We want the pressure at which YMgScO4 (Aem2) has a lattice parameter a of 5.3839 Å, give or take 0.0040 Å. The runs below use SevenNet-0 in SevenNet. Only the following settings are available for the runs: 0, 3, 6 and 12 GPa.

The first run, at 0 GPa, gives 5.4680 Å.

At this point the result is too high. The physics helps here: pressure usually shortens the lattice parameters. So 6 GPa is the sensible next step, and it returns 5.4204 Å.

A linear estimate from the last two runs says about 10.6 GPa. So the next run is at 12 GPa, the nearest available, giving 5.3833 Å.

That meets the target within the tolerance, and the search ends here.